The question here is which of 15 crystals of four elements has a longitudinal speed of sound of 3.143 km/s, within 0.100 km/s. We calculate the longitudinal speed of sound one candidate at a time with MACE-MPA-0 in MACE.

Earlier calculations give us the mean nearest-neighbour distance of every candidate, as listed here:

```
candidate    structure  mean nearest-neighbour distance (Å)
Mg4ZnCdAs4          Pm                                 2.65
Ba2SrSn3O9        Cmmm                                 2.24
Cs2NbSbO6        Fm-3m                                 2.25
BaSr2Nb3O9       P-3m1                                 2.21
Ge4TeSeS2         C2/m                                 2.73
YTiAl2O6            R3                                 1.96
TiNi4SiO8        F-43m                                 1.85
TaNbGa2O8        I-4m2                                 1.86
Ba2SrNb3O9       P-3m1                                 2.23
In6Sb3As2P          Cm                                 2.78
MgZn4CdO6         P3m1                                 2.01
Ca4Zr3HfS12         Pm                                 2.59
Hf4CoIr3Sb4      P-43m                                 2.67
AlGaInAs3           Cm                                 2.51
Ru3OsGeSn3          P1                                 2.58
```

We can use a trend from earlier results: among crystals of four elements, when the mean nearest-neighbour distance goes up, the longitudinal speed of sound mostly goes down. So when the longitudinal speed of sound should be lower, we pick a candidate whose mean nearest-neighbour distance is larger.

We begin with MgZn4CdO6. The calculation gives 5.540 km/s.

Too high. Ru3OsGeSn3, whose mean nearest-neighbour distance is 2.58 Å, is larger in mean nearest-neighbour distance and gives 4.688 km/s.

The result exceeds the target. The next choice, In6Sb3As2P, has a larger mean nearest-neighbour distance of 2.78 Å and gives 3.154 km/s.

That settles it: this is the crystal we were looking for, found after three runs.